Which of the crystals of space group Cmcm has the wanted maximum atomic spin moment

Which of 9 crystals of space group Cmcm has a maximum atomic spin moment of 4.35 μB, within 0.20 μB? We calculated the maximum atomic spin moment one candidate at a time with PBE+U in VASP. For each candidate the volume per atom is already known from earlier calculations:

```
candidate    volume per atom (Å³)
Eu3WC7                      15.42
Gd2CdRh2Sn3                 23.11
BaCa2V2O7                   12.75
BaLaNiO4                    14.18
RbTiMnF7                    14.63
CrIn2O5                     13.53
NaCoPbO4                    14.01
VMnNiO4                     12.06
NiWO3F2                     13.15
```

Earlier results for crystals of space group Cmcm show that those with a larger volume per atom mostly have a larger maximum atomic spin moment, which guides the choice among these candidates. The first candidate is BaLaNiO4, whose maximum atomic spin moment comes out as 1.47 μB. This is too low, so we turned to a crystal with a larger volume per atom: Eu3WC7, whose volume per atom is 15.42 Å³, gives 6.74 μB. Joining the last two results by a straight line suggests a volume per atom of roughly 14.86 Å³. The closest remaining candidate is RbTiMnF7, at 14.63 Å³, which yields 4.68 μB. Taken together, the results so far and the rule guiding the search place the wanted crystal at a volume per atom between 14.18 Å³ and 14.63 Å³, but none of the remaining untried candidates falls in that range. The closest result was that of RbTiMnF7, at 4.68 μB, so the search ends here after three runs without a match.